We searched for the pressure that brings the density of TiAl3 (I4/mmm) to 3.61 g/cm³ within 0.01 g/cm³, using LDA in CP2K 2026.2. We can run at 0, 1.5, 3 and 6 GPa and at no other setting.

Starting at 0 GPa, we obtain 3.56 g/cm³. The current value is too low. Pressure raises the density, so 3 GPa is the next choice, and it gives 3.65 g/cm³.

From a straight line through the last two runs, the estimate is 1.7 GPa. The run at 1.5 GPa, nearest to it, gives 3.61 g/cm³. The target, 3.61 g/cm³, is met within tolerance, and the search ends.